At which strain along [1-100] under uniaxial stress does the uniaxial stress of AlIn3As2P2 (R3m) hit 1.22 GPa, within 0.10 GPa? We find out by running PBE calculations in CP2K. The settings available for runs are -1.5, -0.75, +0.75 and +1.5 %, and only those.

Starting point: -0.75 %, which gives -0.63 GPa. So far the result is too low. We know that more stretching needs more tensile stress, so that points to +1.5 % as the next setting. It gives 1.25 GPa. That result is within the tolerance, which wraps up the search after two runs.